## Tuning the linear thermal expansion coefficient at 300 K of MgB2 (P6/mmm) by varying the share of Mg replaced by Sc

The task is to find the share of Mg replaced by Sc at which MgB2 (P6/mmm) has a linear thermal expansion coefficient at 300 K of 5.88 ×10⁻⁶/K, within 0.09 ×10⁻⁶/K. The calculations are carried out with PBEsol in VASP. The set of available settings is limited to 0, 25, 50, 75 and 100 %.

The first calculation is made at 100 % and gives 5.65 ×10⁻⁶/K. At the extreme setting the value is too low. With no setting further out to try, the search has to continue on the opposite side, and 75 % is the next candidate. Its result is 6.08 ×10⁻⁶/K. The search ends without a match. Settings 75 % and 100 % are neighbours and their results lie on either side of 5.88 ×10⁻⁶/K, but both miss the tolerance. Of the two, 75 % comes closest with 6.08 ×10⁻⁶/K. Joining the two results with a straight line gives an estimate of about 87 % for the target.